Our goal here is a minimum direct gap of 6.018 eV for AlGaO3 (R32), within 0.020 eV. We vary the pressure and calculate each setting with G0W0@PBE in VASP 6.6.1. We don't relax the structures in these runs. That step uses PBE, a different method, and happens first. We can only run calculations at 0, 2.5, 5 and 7.5 GPa, so those are the settings we have to work with.

Running first at 2.5 GPa, we get 6.189 eV. That is too high, and one run doesn't tell us which way to go, so we try 5 GPa next, which gives 6.345 eV. If we draw a straight line through the last two points, it reaches the target near -0.2 GPa. We run the closest available setting, 0 GPa, and get 6.027 eV. That is within the tolerance, so we stop here after three runs.